# Adjusting the share of Sn replaced by Ge to set the maximum zone-centre vibration frequency of SiSn (zinc blende)

The target is a maximum zone-centre vibration frequency of 380 cm⁻¹ for SiSn (zinc blende), with a tolerance of 3 cm⁻¹. We vary the share of Sn replaced by Ge and calculate each setting with PET-OMat-S in UPET. We can run the calculation at 0, 25, 50, 75 and 100 %, and at no other setting.

At 25 %, the first calculation gives 351 cm⁻¹. Since the result is too low and the direction is not yet known, a second run follows at 75 %, giving 381 cm⁻¹. Since this is within the tolerance, we stop here.